We want the biaxial strain in the (0001) plane at which Ga3InSe4 (P3m1) has a minimum direct gap of 0.659 eV, within 0.020 eV. The calculations for this are done with PBE+D3(BJ) in GPAW 26.7.0. The available settings are -1.5, -1, -0.5 and 0 %, and runs can only be done at these values.

For a start, we try 0 %, which gives 0.562 eV.

Here is what we know so far: the first run used the end of the range, and its value is too low. The remaining settings all lie on one side of it. Trying −1 % next, we get 0.783 eV.

A straight line through the last two runs reaches the target at about −0.44 %. The nearest setting available is −0.5 %, and it gives 0.671 eV.

This result is within the tolerance, and we are done after three runs.